**Finding the biaxial strain in the (001) plane that gives TaWN2 (Pmm2) a target volume per atom**

Runs with r2SCAN in the unnamed code are used to find the biaxial strain in the (001) plane at which the volume per atom of TaWN2 (Pmm2) equals 10.512 Å³ within 0.020 Å³. Calculations are available only at the following settings: -1.5, -0.75, 0, +0.75 and +1.5 %.

The search begins at 0 %, with a result of 10.464 Å³. So far the result is too low. It is known that stretching a crystal usually gives it more volume. The search therefore continues with +1.5 % and obtains 10.693 Å³.

With the target between the values at 0 % and +1.5 %, the setting +0.75 % is tried. It yields 10.578 Å³. Neither 0 % nor +0.75 % gives a result within the tolerance, although the target of 10.512 Å³ falls between them and no setting lies in between. Of the two, 0 % comes closer, with 10.464 Å³. A straight line through both results meets the target at roughly +0.32 %.

For reference, the runs are repeated below in the sequence in which they were performed.

\begin{tabular}{lr}
\hline
strain (\%) & volume per atom (Å³) \\
\hline
0 & 10.464 \\
1.5 & 10.693 \\
0.75 & 10.578 \\
\hline
\end{tabular}